### Finding the strain along [1-100] under uniaxial stress that gives Ba4Ta2O9 (P6_3/m) a chosen maximum zone-centre phonon frequency without LO shift

In this example, the question is at which strain along [1-100] under uniaxial stress the maximum zone-centre phonon frequency without LO shift of Ba4Ta2O9 (P6_3/m) reaches 809.40 cm⁻¹, within 0.60 cm⁻¹. To answer it, we run calculations with r2SCAN in the unnamed code. Keep in mind that runs can only be done at the following settings: -2.4, -1.2, 0, +1.2 and +2.4 %.

The first calculation, at 0 %, gives 803.54 cm⁻¹.
Since the result is too low and a single run cannot show the direction, we try -2.4 % next, which gives 809.73 cm⁻¹.
The run at -2.4 % gives 809.73 cm⁻¹, close enough to 809.40 cm⁻¹. We can stop here after two runs.
An interpolation between the runs suggests that exactly 809.40 cm⁻¹ lies at about -2.27 %.